Finding the pressure that gives Mg3Zn2O5 (I4/mmm) a desired band gap

We want to find the pressure at which Mg3Zn2O5 (I4/mmm) has a band gap of 2.41 eV, to within 0.03 eV, using PBE+D3 calculations in VASP. Calculations are available only at the following settings: 0, 5, 10 and 20 GPa.

We begin at 0 GPa and obtain 2.13 eV.

The opening run was placed at the edge of the range of settings. Its result fell short of the target, which leaves only the settings on one side to explore. Moving to 10 GPa gives 2.41 eV.

With that, the target is met within the tolerance, and the search ends.